Calculations with PBE in GPAW serve to find the biaxial strain in the (110) plane that brings the volume per atom of VAlFe2 (Heusler) to 11.374 Å³, to within 0.030 Å³. Calculations are available only at -2, -1, 0, +1 and +2 %, so the answer must be chosen from these settings.

Starting at 0 % gives 11.689 Å³.

It is known that stretching a crystal usually gives it more volume. The present value is too high, so the search moves to -2 % and obtains 11.367 Å³.

The target of 11.374 Å³ is thereby reached within the tolerance, after two runs in total.